The search looks among 9 sheets that contain tungsten for one with a band gap of 1.255 eV, within 0.080 eV. Candidates are calculated one by one with rev-vdW-DF2 in Quantum ESPRESSO.

Below is the mean nearest-neighbour distance of each candidate, taken from earlier calculations.

```
candidate,form,mean nearest-neighbour distance (Å)
WSeS,2 layers,2.4625
HfWSe4,single layer,2.5838
WO2F2,2 layers,1.8176
WTeS,single layer,2.5362
WS2,3 layers,2.4167
WMoSe2S2,single layer,2.4535
ReWS4,2 layers,2.3959
WCl2O2,2 layers,1.9871
WMoS4,single layer,2.4111
```

Earlier results for sheets that contain tungsten show that those with a larger mean nearest-neighbour distance mostly have a smaller band gap. This trend guided the choice of candidates.

1. First, WMoS4 is calculated: 1.767 eV.
2. Too high, so the search moves to a larger mean nearest-neighbour distance. HfWSe4, with 2.5838 Å, gives 0.000 eV.
3. By a straight line through the two latest results, the target lies near a mean nearest-neighbour distance of 2.4611 Å. The nearest remaining candidate is WSeS, with 2.4625 Å, which gives 1.377 eV.
4. The result exceeds the target. WTeS, whose mean nearest-neighbour distance is larger at 2.5362 Å, follows and gives 1.306 eV.

The crystal matches the target of 1.255 eV. The search ends after four runs.